At which pressure does the band gap of Ti2AlAuO6 (Pmm2) come to 1.177 eV, within 0.030 eV? I used LAK calculations in VASP to find out. The structures used here were relaxed beforehand with PBEsol. Only the settings 0, 5, 10 and 15 GPa are open to calculation here.

I started at 0 GPa, which gives 1.567 eV. At the extreme setting used first, the result was too high. I therefore turned to the remaining side and ran 5 GPa, which gives 1.335 eV.

Drawing a straight line through the last two points puts the target at about 8.4 GPa. At 10 GPa, the closest available setting, the result is 1.196 eV. That result lies close enough to the target of 1.177 eV, and the search stops after three runs.